The question is which of 9 crystals that contain tin reaches a transverse speed of sound of 4.121 km/s within 0.100 km/s. Each candidate gets its own PBEsol calculation in VASP 6.6.1.

From earlier calculations I already have the volume per atom for every candidate, listed below.

\begin{tabular}{lr}
\hline
candidate & volume per atom (Å³) \\
\hline
V2Sn (I4/mmm) & 15.4 \\
ZrGe2SnO8 (Cmmm) & 11.0 \\
Sr2Sn (Pnma) & 36.6 \\
Na2CdSnSe3S (Cm) & 29.2 \\
ZrHfSn2O8 (P-4m2) & 14.0 \\
Sc3GeSn (Pm-3m) & 24.4 \\
SiGeSn2O8 (Cmm2) & 10.3 \\
Hf2Ni2GeSn (P-4m2) & 17.2 \\
PtSn2 (fluorite) & 22.4 \\
\hline
\end{tabular}

The choice is guided by earlier results for crystals that contain tin, where a larger volume per atom has mostly come with a lower transverse speed of sound.

I start with Na2CdSnSe3S, which gives 1.106 km/s. The result is too low. Next is SiGeSn2O8, whose volume per atom is smaller at 10.3 Å³, and it gives 4.322 km/s. Drawing a straight line through the two most recent results, the target corresponds to a volume per atom of roughly 11.5 Å³. Of the candidates left, ZrGe2SnO8 (11.0 Å³) is nearest, and its result is 4.151 km/s. This crystal meets the target within the tolerance, and I stopped after three runs.